This section follows a search for the pressure at which the volume per atom of TiCu4S4 (I-42m) equals 16.21 Å³ within 0.10 Å³, using LDA in VASP 6.6.1. The calculations can only be run at the following settings: 0, 5, 10 and 20 GPa.

The search begins at 10 GPa, where the value is 14.97 Å³. Our current result is too low. We know from physics that pressure lowers the volume per atom. This points to 5 GPa as the next setting, and the calculation gives 15.52 Å³. The linear estimate from the last two runs is about -1.3 GPa. The nearest available setting is 0 GPa, and there the value is 16.22 Å³. Since this lies within the tolerance, no further runs are needed. In total the search took three runs.